We seek the pressure at which the lattice parameter a of K2NaAsCl6 (Fm-3m) reaches 9.84 Å within 0.02 Å, using calculations with PBEsol in GPAW 26.7.0. The accessible settings are limited to 0, 1, 2 and 4 GPa.

A first run at 0 GPa gives 10.25 Å. The value so far is too high. Since pressure usually shortens the lattice parameters, the next setting is 2 GPa, which gives 10.01 Å. A linear estimate from the last two runs puts the target at about 3.4 GPa. The nearest setting available is 4 GPa, which gives 9.84 Å. The result matches the target of 9.84 Å within tolerance, and no further runs are needed.